# Which strain along [0001] under uniaxial stress brings SiC (R3m) to the wanted volume per atom

The question was at which strain along [0001] under uniaxial stress the volume per atom of SiC (R3m) reaches 10.567 Å³, within 0.008 Å³. I answered it with CHGNet 0.3.0 calculations in the chgnet package. Keep in mind that the calculations can only be done at 0, +0.75, +1.5 and +2.25 %.

Starting at 0 %, the calculation gave 10.494 Å³. With the current value too low, and given that stretching a crystal usually gives it more volume, the sensible next step was +0.75 %. It produced 10.517 Å³.

A straight line through the last two runs reaches the target at about +2.38 %. The nearest setting available is +2.25 %, which gave 10.584 Å³. The target lies between the results at +0.75 % and +2.25 %, so I tried +1.5 %, which lies between them. It gave 10.542 Å³. Neither of the adjacent settings +1.5 % and +2.25 % gets within the tolerance, although 10.567 Å³ lies between what they give. The best of them is +2.25 %, with 10.584 Å³. By linear interpolation the target would be reached at about +1.95 %, which is not one of the available settings.